## Which biaxial strain in the (111) plane brings TaMo (CsCl type) to the wanted maximum zone-centre phonon frequency without LO shift?

This report tracks a search: we vary the biaxial strain in the (111) plane for TaMo (CsCl type) until its maximum zone-centre phonon frequency without LO shift reaches 177 cm⁻¹ within 1 cm⁻¹, calculating with EAM in LAMMPS. We restrict the search to 0, +0.5, +1 and +1.5 %, since the setup allows runs at these settings only.

Our first run uses +1.5 % and returns 183 cm⁻¹. At the outermost setting the first run gives a value that is too high. The remaining candidates all lie on one side, and the next run, with +0.5 %, gives 177 cm⁻¹. The value is close enough to 177 cm⁻¹, so no further runs follow.